For Ga3InTeSe3 (P3m1), the question is which biaxial strain in the (0001) plane yields a density of 5.40 g/cm³ within 0.01 g/cm³. Calculations with PBE+D3(BJ), carried out in VASP 6.6.1, provide the answer. No settings other than -2.4, -1.6, -0.8 and 0 % were considered in the runs.

At 0 %, the initial run returns 5.28 g/cm³. The current value is too low, and the physics offers a clear guide here: stretching a crystal usually lowers its density. Following this, the search turns to -0.8 %, where the value is 5.33 g/cm³. A straight line through the last two runs reaches the target at about -1.92 %. The nearest available setting is -1.6 %, which gives 5.40 g/cm³. This meets the target: at -1.6 %, the value is 5.40 g/cm³, close enough to 5.40 g/cm³. The search took three runs.